## Matching a wanted band gap for SnSeS (single layer) by adjusting the biaxial strain in its plane

Target: a band gap of 1.018 eV for SnSeS (single layer), give or take 0.010 eV. The setting to find is the biaxial strain in its plane. Calculations are done with PBEsol in VASP 6.6.1. The available settings are 0, +1.2, +2.4 and +4.8 %. There are no runs at any other setting.

First run, at +4.8 %: 1.147 eV. We started at one end of the settings and landed too high. So the search continues on the only side left, with +1.2 %, giving 0.979 eV.

On a straight line through the last two results, the target sits at about +2.0 %. At +2.4 %, the nearest setting, we get 1.044 eV. Between +1.2 % and +2.4 % there is no further setting, and the target of 1.018 eV lies between their results. Neither is close enough. The nearest is +2.4 % with 1.044 eV, and a straight line through the two results crosses 1.018 eV at about +1.9 %.